# The pressure at which KInPd (half-Heusler) reaches a given lattice parameter a

At which pressure does the lattice parameter a of KInPd (half-Heusler) reach 6.838 Å, within 0.020 Å? Calculations with CHGNet 0.3.0 in the chgnet package answer this. Calculations are available only at the following settings: 0, 1.5, 3 and 4.5 GPa.

We begin at 0 GPa and obtain 6.978 Å.

The value so far is too high. Since pressure usually shortens the lattice parameters, the next setting lies on the side that corrects this, and it is 1.5 GPa. It gives 6.888 Å.

A straight line through the last two points meets the target at about 2.3 GPa. The nearest available setting, 3 GPa, yields 6.811 Å.

Neither 1.5 GPa nor 3 GPa gives a result within the tolerance, although the target of 6.838 Å lies between them and they are neighbours among the available settings. Of the two, 3 GPa is closer, at 6.811 Å. Drawing a straight line between the two results, one reaches the target at about 2.5 GPa.